The aim is to find, among 13 crystals of three elements, one with a band gap of 5.08 eV, within 0.20 eV. Candidates are calculated one by one with HSE06@PBE in GPAW. Geometries were taken from a prior relaxation with PBE. The mean atomic mass of each candidate is already known and is listed below.

\begin{tabular}{lrr}
\hline
candidate & structure & mean atomic mass (u) \\
\hline
RbAu3O2 & P-3m1 & 118 \\
Na2ZnTe2 & P2\_1/c & 73 \\
Al4Sb3As & Amm2 & 69 \\
CdPbSe2 & P3m1 & 119 \\
LiInS2 & R3m & 46 \\
Rb4SnO4 & P-1 & 58 \\
ZrHfSe4 & Pmmn & 98 \\
Rb4P3Br3 & Cm & 67 \\
Cs2PbF6 & Fm-3m & 65 \\
K2PtH6 & Fm-3m & 31 \\
SbAsO5 & C2/c & 40 \\
NaTaO3 & P4/mbm & 50 \\
ZrPbSe3 & P4mm & 107 \\
\hline
\end{tabular}

In earlier results for crystals of three elements, the band gap is mostly smaller when the mean atomic mass is higher. This is used to choose the next candidate. Starting with Na2ZnTe2 gives a band gap of 2.43 eV. This is too low, so the next candidate has a lower mean atomic mass: K2PtH6, with 31 u. It gives 4.99 eV. It matches the target of 5.08 eV. Search complete after two runs.